We want a static permittivity of 8.3 for Na2HCl (R-3m), within 0.1. The setting to change is the biaxial strain in the (0001) plane. All runs are PBEsol calculations in VASP 6.6.1. We can only run the calculation at -2.4, -1.6, -0.8 and 0 %. No other settings are available.

We begin with -0.8 % and obtain 8.6. This is too high. One run does not show which way to go, so we try 0 %. It gives 8.9. Fit a straight line to the last two points. It predicts the target at about -1.60 %. So we try -1.6 %, which gives 8.3. This meets the target. The search is over after three runs.